The task is to find, among 8 crystals of space group R-3c that contain oxygen, one with a band gap of 8.0 eV ± 0.1 eV. The candidates are calculated one after another with HSE06+D3(BJ) in the unnamed code. The structures used here come from an earlier relaxation with PBEsol.

The search is guided by the mean atomic mass, which is known for all candidates:

| candidate | mean atomic mass (u) |
|---|---|
| LiNbO3 | 29.6 |
| LiTaO3 | 47.2 |
| TeO3 | 43.9 |
| ScAlO3 | 24.0 |
| Al2O3 | 20.4 |
| YScO3 | 36.4 |
| LiBiO3 | 52.8 |
| LuScO3 | 53.6 |

For crystals of space group R-3c that contain oxygen, earlier results suggest that a higher mean atomic mass usually comes with a smaller band gap, so the choice follows that trend.

The first candidate is LiTaO3. Its band gap comes out as 4.8 eV. The value is too low. Moving to a lower mean atomic mass, we calculate ScAlO3, whose mean atomic mass is 24.0 u, and obtain 5.8 eV. The result is below the target. The next candidate should have a lower mean atomic mass, and Al2O3 (mean atomic mass 20.4 u) gives 8.0 eV. Its result lies within the tolerance, so this is the crystal that was looked for.